To find the strain along [110] under uniaxial stress that brings the uniaxial stress of WO3 (P4/ncc) to -3.48 GPa within 0.80 GPa, a series of PBEsol calculations was run in the unnamed code. Calculations are, however, available only at -3, -1.5, +1.5 and +3 %, so the answer must be drawn from these settings alone.

A first calculation at +1.5 % produces 2.61 GPa. It is known that more stretching needs more tensile stress. As the result obtained so far is too high, the search moves accordingly to -1.5 %, where the value is -3.52 GPa.

This agrees with the target of -3.48 GPa to within the tolerance, and the search ends after two runs. An interpolation between the calculated points puts the exact value of -3.48 GPa at roughly -1.48 %.